For CaMn2AsP (P3m1), the pressure is varied until the density of states near the Fermi level equals 0.334 states/eV per atom within 0.010 states/eV per atom. All runs use PBE in SIESTA. Runs are restricted to the settings 0, 2, 4 and 8 GPa.

A first run at 8 GPa gives 0.491 states/eV per atom. An extreme setting was used first and produced a result above the target. Only one side of the range is left to search. 2 GPa gave 0.335 states/eV per atom. This result lies within the tolerance, so no further runs are needed. Total: two runs.